Using SIESTA 5.4.2 with BLYP, we looked for the pressure at which TiSiO4 (F-43m) attains a minimum direct gap of 4.348 eV, accepting results within 0.010 eV. Runs are available at 0, 2, 4 and 6 GPa and at no other settings.

Beginning at 0 GPa, we find 4.148 eV. Because the first run was already at a limit of the range and came out too low, the remaining choices all fall on one side. 4 GPa was next in line and produced 4.347 eV. The result falls within the tolerance, so this setting is the one we keep.